Which of the 10 crystals that contain vanadium has a formation energy of -3.466 eV/atom, give or take 0.100 eV/atom? I checked one candidate at a time with r2SCAN calculations in VASP.

Here is the mean nearest-neighbour distance for each candidate, taken from earlier calculations:

| candidate | structure | mean nearest-neighbour distance (Å) |
|---|---|---|
| HfVMo2O8 | C222 | 1.9767 |
| HfTa2VO8 | C222 | 1.9989 |
| V6BiSb3 | R3m | 2.6686 |
| Ti2NbVSi4 | Pmmm | 2.5460 |
| VSi | Pnma | 2.4057 |
| VWPC | R3m | 2.1833 |
| HfTiVN3 | P3m1 | 2.1340 |
| MgVF5 | C2/c | 1.9200 |
| TaVO5 | P-1 | 1.7994 |
| TiVSi2 | Cmmm | 2.5144 |

To choose, I relied on what earlier results show for crystals that contain vanadium: where the mean nearest-neighbour distance is larger, the formation energy is mostly higher too. First up was HfTa2VO8, with a result of -3.159 eV/atom. The value was above the target. Going to a smaller mean nearest-neighbour distance meant MgVF5, at 1.9200 Å, which gave -3.500 eV/atom. That matches the target of -3.466 eV/atom, so the search among the crystals ended here after two runs.